### Screening crystals that contain germanium for a given Debye temperature

Among 10 crystals that contain germanium, one with a Debye temperature of 322.4 K, within 9.0 K, is sought. Calculations use SevenNet-l3i5 in SevenNet 0.13.0, for one candidate at a time.

Each candidate is listed below with its known mean atomic mass.

| candidate | structure | mean atomic mass (u) |
|---|---|---|
| Ni2SiGe | Pmc2_1 | 54.53 |
| VAlGe | Fdd2 | 50.18 |
| TaWGe | I4mm | 145.81 |
| HfCo2SiGe | Cmcm | 79.41 |
| SiGePb2O8 | C2/m | 53.59 |
| Mg2HfGeO6 | R3 | 39.57 |
| V4Co2Ni2SiGe3 | Fmm2 | 57.08 |
| Mg2TiGeO6 | C2/m | 26.51 |
| SiGeSnO6 | P1 | 35.05 |
| SiGeSnPbO8 | P2 | 46.22 |

In earlier results for crystals that contain germanium, the mean atomic mass and the Debye temperature mostly move in opposite directions. A higher mean atomic mass thus points to a lower Debye temperature. This guides the choice. Mg2HfGeO6 is calculated first. It gives 535.0 K. This lies above the target. We therefore try TaWGe, whose mean atomic mass is higher, at 145.81 u. Its result is 272.3 K. Too low. The next candidate should have a lower mean atomic mass. HfCo2SiGe, at 79.41 u, gives 309.9 K. By a straight line through the last two results, the target needs a mean atomic mass of about 57.34 u. We pick V4Co2Ni2SiGe3, whose mean atomic mass of 57.08 u is closest. It gives 320.7 K. The crystal matches the target within the tolerance. The search ends.